# Finding the pressure at which VSe2 (CdI2 type) reaches a target lattice parameter c

For VSe2 (CdI2 type), we look for the pressure that brings the lattice parameter c to 6.02 Å, allowing a deviation of 0.01 Å, and we do so by running r2SCAN+D3(BJ) calculations in VASP. In answering this, we are restricted to the settings at which a run can be made, namely 0, 0.5, 1 and 1.5 GPa.

Starting at 0 GPa, we obtain 6.08 Å.

We know that pressure usually shortens the lattice parameters. With the current value too high, this points us toward 1 GPa, and the run there gives 5.97 Å.

A linear estimate from the last two runs places the target near 0.55 GPa. The nearest setting we can use is 0.5 GPa, and there the calculation gives 6.02 Å.

Since this is within the tolerance of the target, the search ends at this point.